Searching crystals that contain calcium for a chosen maximum zone-centre phonon frequency without LO shift

Here we look for a crystal with a maximum zone-centre phonon frequency without LO shift of 755.5 cm⁻¹, within 60.0 cm⁻¹, among 10 crystals that contain calcium. One candidate at a time is calculated with PBEsol using Quantum ESPRESSO.

To guide the choice, the table below gives the known mean atomic mass for every candidate.

| candidate | structure | mean atomic mass (u) |
|---|---|---|
| CaGeN2 | I-42d | 35.2 |
| CaTiO3 | cubic perovskite | 27.2 |
| Ca6GeO8 | Fm-3m | 29.4 |
| CaCd | CsCl type | 76.2 |
| CaZnTeSe | R3m | 78.0 |
| CaP2C | R-3m | 28.5 |
| NaCaP | P-62m | 31.3 |
| CaF2 | rutile | 26.0 |
| Ca3BN3 | P4/mmm | 24.7 |
| CaC2 | P-1 | 21.4 |

Among crystals that contain calcium, those with a higher mean atomic mass have mostly shown a lower maximum zone-centre phonon frequency without LO shift in earlier results. That rule guides the choice here.

1. Starting with Ca3BN3, the calculation yields 1698.5 cm⁻¹.
2. The value lies above the target. A crystal with a higher mean atomic mass is therefore next: CaCd, whose mean atomic mass is 76.2 u. It gives 150.1 cm⁻¹.
3. Because the result is too low, we choose CaGeN2, whose mean atomic mass of 35.2 u is lower. Its result is 759.9 cm⁻¹.

This is the crystal we were looking for, so the search is finished.